For YSc2Al2N5 (R3m), the question is at which biaxial strain in the (0001) plane the volume per atom reaches 10.58 Å³, within 0.03 Å³. Calculations with PET-MAD-S 1.6+D3(BJ) in UPET answer it one run at a time. The calculations can only be carried out at a fixed set of settings, namely -3, -2, -1 and 0 %.

At −1 %, the starting point, the result is 10.39 Å³. It is known that stretching a crystal usually gives it more volume. Because the result obtained so far is too low, the next run uses 0 %, and it yields 10.57 Å³. With this, the target of 10.58 Å³ is met within the tolerance, and no further runs are needed.